**A survey of crystals of space group R3m that contain phosphorus for a chosen bulk modulus**

We seek, among 10 crystals of space group R3m that contain phosphorus, a crystal whose bulk modulus equals 81 GPa to within 2 GPa, calculating the bulk modulus of each candidate in turn with UPET using PET-MAD-S 1.6+D3(BJ).

Previous calculations have established the volume per atom for each candidate, and the table that follows gathers these results.

```
candidate   volume per atom (Å³)
Al2GaIn2P5                 22.17
In5As2P3                   26.39
In7Sb4P3                   30.32
GaBP2                      15.51
Zn2PBr                     23.03
Zn2PI                      25.04
Ga5SbAs2P2                 22.52
AlGaSbP                    24.11
LuAgPF                     16.21
Al2SbP                     24.42
```

Earlier results for crystals of space group R3m that contain phosphorus point to a common trend: where the volume per atom is larger, the bulk modulus is mostly lower. This relation guided the choice of candidates.

1. The first candidate is Zn2PI, whose bulk modulus comes out as 38 GPa.
2. The value lies below the target, which points to a candidate whose volume per atom is smaller. For LuAgPF, with 16.21 Å³, the result is 96 GPa.
3. The value lies above the target, which points to a candidate whose volume per atom is larger. For Ga5SbAs2P2, with 22.52 Å³, the result is 67 GPa.
4. Too low a result leads next to Al2GaIn2P5, whose volume per atom of 22.17 Å³ is smaller, and the calculation gives 75 GPa.

In this case the search was unsuccessful. Its guiding rule and the data gathered indicate that the wanted crystal would have a volume per atom between 16.21 Å³ and 22.17 Å³. Because no untested candidate lies within that interval, the search stopped at this point, with Al2GaIn2P5's value of 75 GPa as the nearest result.